This search looks for the pressure at which Ti2AlCu (Cmmm) reaches a lattice parameter a of 5.258 Å, within 0.005 Å. I ran the calculations with PBEsol in VASP 6.6.1. Only the settings 0, 2, 4 and 6 GPa are open to me for calculations.

The first run, at 0 GPa, gave 5.324 Å. At this point the result is too high. I know that pressure usually shortens the lattice parameters, so the next setting to try is 2 GPa. It gave 5.292 Å.

The linear estimate from the two latest runs is 4.1 GPa. Taking the nearest setting, 4 GPa, I obtained 5.259 Å. With 5.259 Å at 4 GPa, the target of 5.258 Å is met after three runs.